**Matching a target formation energy within a set of crystals that contain aluminium**

We want to find, among 12 crystals that contain aluminium, one whose formation energy is -0.46 eV/atom to within 0.04 eV/atom. Each candidate is calculated in turn with MACE-MPA-0 in MACE.

From previous calculations we already know the volume per atom of each candidate. These values are listed here.

| candidate | structure | volume per atom (Å³) |
|---|---|---|
| Al3Pt | Cu3Au type | 14.8 |
| AlGa3Bi3As | Pmm2 | 30.4 |
| Sc6Al2O | Fm-3m | 19.3 |
| GaAl3N4 | P3m1 | 10.9 |
| Al2In2As3P | Pm | 25.6 |
| Al3GaIn3Sb7 | R3m | 32.5 |
| BaAlGaTe4 | I222 | 36.9 |
| AlAg2BS4 | I-4 | 19.0 |
| AlGa2BAs4 | Cm | 21.1 |
| AlGaB4N6 | Pm | 7.6 |
| BaTiAl2O6 | P4/mmm | 10.7 |
| TiAl2Ru3 | P4/mmm | 13.9 |

Among crystals that contain aluminium, a larger volume per atom has mostly gone together with a higher formation energy in earlier results. We use this to choose the next candidate. The search begins with TiAl2Ru3, at -0.73 eV/atom. Below target. A candidate with a larger volume per atom is taken: AlAg2BS4, volume per atom = 19.0 Å³, giving -0.49 eV/atom. This crystal therefore fulfils the search, which ends after two runs.